At which pressure does the minimum direct gap of Na2Se (antifluorite) reach 2.219 eV, within 0.010 eV? I answer this question with calculations using PBE in FLEUR. The crystal structures used here had previously been relaxed with PBEsol. Calculations are available only at the following settings: 0, 1, 2 and 3 GPa.

I started the search at 2 GPa, where the value comes out as 2.317 eV. As the value is too high and its dependence on the setting is not yet known, I made a second run at 3 GPa. It gives 2.402 eV. On a linear estimate from the last two runs, the target lies at about 0.8 GPa. The next run was therefore at 1 GPa, which is as close as the settings allow, and it gives 2.224 eV. This meets the target of 2.219 eV within the tolerance, which concludes the search.